Finding the biaxial strain in the (010) plane that gives Cd2As3I (C2/c) a target volume per atom

Calculations with r2SCAN in VASP are used to find out at which biaxial strain in the (010) plane the volume per atom of Cd2As3I (C2/c) equals 26.91 Å³, to within 0.05 Å³. The set of settings for which runs can be carried out is fixed to -1, 0, +1 and +2 %.

A first run is made at 0 %. It gives 27.22 Å³. The current result is too high. Since stretching a crystal usually gives it more volume, the next setting is chosen on the side that corrects this, which is −1 %. It gives 26.92 Å³. This result is within the tolerance, so the search ends here.